The question is which of 8 crystals of space group P4_2/mnm reaches a minimum direct gap of 1.000 eV, give or take 0.100 eV. Each candidate gets its own PBEsol calculation in Quantum ESPRESSO 7.5.

The table below collects the volume per atom of the candidates, as found in earlier calculations.

| candidate | volume per atom (Å³) |
|---|---|
| AlSb | 30.67 |
| ZnSb2O6 | 11.46 |
| MgP2O6 | 8.05 |
| ZrO2 | 12.71 |
| AlP | 21.42 |
| AlAs | 23.96 |
| AlN | 10.91 |
| SiO2 | 7.86 |

Earlier results for crystals of space group P4_2/mnm show that those with a larger volume per atom mostly have a smaller minimum direct gap. We can use that to guide the choice.

We begin with AlN and get a minimum direct gap of 3.755 eV. The value being too high, the search turns to AlP, which has a larger volume per atom (21.42 Å³). Its calculated value is 1.741 eV. A straight line through the last two results puts the target at a volume per atom of about 25.29 Å³. The closest remaining candidate is AlAs, at 23.96 Å³, and it gives 1.547 eV. Since the result is above the target, we pick AlSb with its larger volume per atom of 30.67 Å³. That gives 0.967 eV. So the search stops here: this crystal is the one, found after four runs.